Using UPET 0.3.1 at the PET-OMat-S level, I search 13 crystals that contain bromine for a mean nearest-neighbour distance of 3.09 Å, with a tolerance of 0.04 Å, calculating one candidate at a time. The following table lists the mean atomic mass of all candidates, which is known beforehand.

```
candidate,mean atomic mass (u)
Cs3Sb2Br9 (P-3m1),97.24
K2BrCl (P4/mmm),48.39
Na3GdBr6 (R3),70.56
CuAuBr2 (R-3m),105.08
MnPBr (Pca2_1),55.27
Cs2SnI4Br2 (Imm2),116.88
Li6Br3N (I4/m),29.54
Y2HgP2Br2 (R3m),85.74
VBrN (Cmmm),48.28
Cs2InAuBr6 (Fm-3m),105.70
Cu2BrCl (P3m1),60.61
VCuBr2F (P2/m),58.66
Cu2BrCl (Pmc2_1),60.61
```

I guide the selection by a trend seen in earlier results for crystals that contain bromine: a higher mean atomic mass mostly comes with a larger mean nearest-neighbour distance.

1. Cu2BrCl (P3m1) is calculated first and gives 2.37 Å.
2. The result falls short of the target. I therefore choose Cs2InAuBr6, whose mean atomic mass is higher at 105.70 u, and obtain 3.01 Å.
3. Following a straight line through the last two results, the target should lie near a mean atomic mass of 111.34 u. The closest remaining candidate, Cs2SnI4Br2 at 116.88 u, gives 3.10 Å.

The value agrees with 3.09 Å within the tolerance, so this crystal is the answer to the search.